**Dependence of the mean nearest-neighbour distance of GaP (zinc blende) on strain along [001] under uniaxial stress**

This entry determines the strain along [001] under uniaxial stress at which the mean nearest-neighbour distance of GaP (zinc blende) reaches 2.3551 Å, within 0.0005 Å, using r2SCAN+D3(BJ)-ATM calculations in the unnamed code. Runs exist for -1.6, -0.8, 0, +0.8 and +1.6 % only.

At +1.6 %, the starting point, the result is 2.3576 Å.
At this point the value is too high. From physics, stretching a crystal usually moves its atoms apart, so 0 % comes next, with a result of 2.3523 Å.
The last two runs, joined by a straight line, point to roughly +0.85 %. +0.8 % is the closest setting available and yields 2.3549 Å.
With that, the result lies within the tolerance, and the search stops after three runs.